## Which thickness of a film with (010) faces gives FeSb2 (Pnnm) the work function we want?

The task is to find the thickness of a film with (010) faces at which FeSb2 (Pnnm) has a work function of 4.671 eV, within 0.002 eV. I use PBE in VASP for the calculations. I can only run the calculations at 6.5, 9.8, 13 and 16.3 Å, so the answer must be picked from these settings.

My first run, at 16.3 Å, gives 4.698 eV. My first run already used a setting at one end of the range, and its value came out too high. That leaves only settings on one side, so I try 9.8 Å next. It gives 4.670 eV. Close enough: the search finishes here, after two runs in total.